### A target density among crystals that contain chlorine

Here the search runs over 12 crystals that contain chlorine, seeking a density of 2.470 g/cm³ within 0.100 g/cm³. We compute one candidate at a time, with MACE-MPA-0+D3(BJ) in MACE. The mean atomic mass is already known for every candidate and is listed below.

| candidate | structure | mean atomic mass (u) |
|---|---|---|
| CuSbPCl | P3m1 | 62.9 |
| CsSnBr2Cl | P4/mmm | 89.4 |
| MgCl2 | R-3m | 31.7 |
| BiSeCl | Pnma | 107.8 |
| CsRbPb2Cl6 | P4/mmm | 84.5 |
| AgCl | Cmcm | 71.7 |
| NiCl2 | R-3m | 43.2 |
| CdBiClO2 | P2_1/m | 77.8 |
| Cs2LiLaCl6 | Fm-3m | 62.4 |
| LiBiCl4 | C2/m | 59.6 |
| Bi4BrCl3O4 | Amm2 | 90.5 |
| Ga4N3Cl3 | Cm | 42.7 |

We choose with a rule drawn from earlier results for crystals that contain chlorine: a higher mean atomic mass mostly means a higher density.

The first candidate is LiBiCl4, with a density of 3.881 g/cm³.

Too high. The next candidate, Ga4N3Cl3, has a lower mean atomic mass (42.7 u) and gives 3.637 g/cm³.

That is too high, so next we take a crystal with a lower mean atomic mass: MgCl2, whose mean atomic mass is 31.7 u. It gives 2.408 g/cm³.

That matches 2.470 g/cm³ within the tolerance, so this crystal is the one sought, found after three runs.